# Finding the pressure that gives NaLiMn4S8 (F-43m) the right maximum atomic spin moment

Calculations with PBEsol in SIESTA 5.4.2 are used to track down the pressure at which the maximum atomic spin moment of NaLiMn4S8 (F-43m) comes to 2.309 μB, allowing a margin of 0.008 μB. Because runs can only be performed at 0, 5, 10 and 15 GPa, the question comes down to choosing among these settings.

A first calculation at 0 GPa yields 2.479 μB. The search began at the edge of the range, where the result turned out too high. That narrowed the options to settings on one side only, and the following run, with 10 GPa, gives 2.355 μB.

On a linear estimate, the target lies at about 13.7 GPa. The nearest setting that can be used is 15 GPa, and it gives 2.312 μB. This is within the tolerance of the target value, so no further runs are needed.